Tuning the transverse strain of ZnO (wurtzite) by strain along [1-100] under uniaxial stress

This page records a search for the strain along [1-100] under uniaxial stress that brings the transverse strain of ZnO (wurtzite) to −0.645 % (tolerance 0.060 %), using r2SCAN+D3(BJ)-ATM as implemented in the unnamed plane-wave code. Calculations are available only at -1.6, -0.8, +0.8 and +1.6 %.

The value obtained at +0.8 %, the starting point, is −0.301 %.

The result up to this point is too high. Given that a crystal that is stretched in one direction usually shrinks across it, the setting +1.6 % is taken next, and it gives −0.604 %.

As this lies within the tolerance around the target value, −0.645 %, the search stops here after two runs.